**Target density of states near the Fermi level of NiPdGe2 (Pmn2_1) and the corresponding biaxial strain in the (001) plane**

This memo sets out a search for the biaxial strain in the (001) plane giving NiPdGe2 (Pmn2_1) a density of states near the Fermi level of 0.276 states/eV per atom within 0.005 states/eV per atom, using r2SCAN calculations in VASP 6.6.1. For this study, calculations are possible at -4.5, -3, -1.5 and 0 % and at no other setting.

The initial run was made at 0 % and gave 0.267 states/eV per atom.

Because the first setting was at the edge of the range and its value was too low, the remaining settings all lie in one direction. −1.5 % follows and returns 0.291 states/eV per atom. Neither −1.5 % nor 0 % gives a result within tolerance, although the target of 0.276 states/eV per atom lies between them and no setting sits between the two. The closer of the pair is 0 %, with 0.267 states/eV per atom. Interpolating linearly gives an estimate of about −0.6 %.